The density of Ta3WTe4Se4 (P3m1) as a function of strain along [0001] under uniaxial stress

This section reports on a search for the strain along [0001] under uniaxial stress at which Ta3WTe4Se4 (P3m1) attains a density of 8.43 g/cm³, with a tolerance of 0.01 g/cm³. All runs use rVV10 in the unnamed plane-wave code. The available settings are limited to 0, +0.5, +1 and +1.5 %, and calculations at intermediate values are not possible.

The initial run was made at 0 % and produced 8.54 g/cm³.

It is established that stretching a crystal usually lowers its density. Given that the value so far is too high, the next setting to examine is +1 %, and its result is 8.47 g/cm³.

On a straight-line estimate through the last two results, the target lies at about +1.57 %. The next run was therefore made at +1.5 %, the nearest possible setting, and gave 8.43 g/cm³.

This lies within the tolerance of the target, and the search is concluded after three runs.